Biaxial strain in the (111) plane as a handle on the mean nearest-neighbour distance of AgBr (rock salt)

Using PBEsol in GPAW, we vary the biaxial strain in the (111) plane for AgBr (rock salt) until its mean nearest-neighbour distance comes to 2.8420 Å, within 0.0004 Å. Only the settings -1, -0.5, 0, +0.5 and +1 % are available for runs.

The first run, at +1 %, gives 2.8444 Å.

The current result is too high. We know that stretching a crystal usually moves its atoms apart, so we move to 0 %, and the value there is 2.8401 Å.

A linear estimate from the last two runs puts the target near +0.44 %. We run at +0.5 %, the closest setting available, and get 2.8422 Å.

This result is close enough to 2.8420 Å, so we stop here.